We want to know at which biaxial strain in the (001) plane the density of Ni2Pd2SiGe3 (Pm) reaches 8.242 g/cm³, within 0.020 g/cm³. We answer this with PET-OMat-S calculations in UPET 0.3.1. Runs are available at -3, -1.5, 0, +1.5 and +3 % and at no other settings.

A first calculation at +3 % returns 7.886 g/cm³. The value obtained so far is too low. Since stretching a crystal usually lowers its density, the next run uses 0 %, which gives 8.057 g/cm³. A straight line through the last two runs reaches the target at about −3.2 %. The nearest available setting is −3 %, which gives 8.235 g/cm³. This is within the tolerance, so the search is complete.